This page records a search among 10 crystals that contain tellurium for an effective electron mass of 0.22 mₑ (tolerance 0.02 mₑ). Each candidate was calculated individually with r2SCAN+D3(BJ) as implemented in VASP 6.6.1. The band gap of each candidate is known from earlier calculations and is listed in the table below.

```json
[
  {"candidate": "SiGeBi2Te6 (P31m)", "band gap (eV)": 0.8},
  {"candidate": "WMoTeS3 (Cm)", "band gap (eV)": 0.8},
  {"candidate": "In3TeSeS (Cm)", "band gap (eV)": 0.9},
  {"candidate": "Bi3SbTe4Se2 (Pm)", "band gap (eV)": 0.4},
  {"candidate": "In2TeSe (P6_3mc)", "band gap (eV)": 0.6},
  {"candidate": "CuTe2I (P2_1/c)", "band gap (eV)": 0.9},
  {"candidate": "Bi6Te3Se4S2 (Cm)", "band gap (eV)": 1.2},
  {"candidate": "Bi4Sb2Te9 (C2/m)", "band gap (eV)": 0.6},
  {"candidate": "Si2Te3S (Cm)", "band gap (eV)": 0.9},
  {"candidate": "In8TeSe4S3 (P3m1)", "band gap (eV)": 0.6}
]
```

The selection is guided by earlier results for crystals that contain tellurium: in these, a larger band gap mostly goes with a larger effective electron mass. For Si2Te3S, the first candidate, the calculated effective electron mass is 0.53 mₑ. As the result exceeds the target, the search moves to a smaller band gap. The next candidate, In2TeSe (0.6 eV), yields 0.10 mₑ. The value lies below the target. SiGeBi2Te6, whose band gap is larger at 0.8 eV, is therefore calculated next and gives 0.21 mₑ. This crystal meets the target within the tolerance and is the one sought.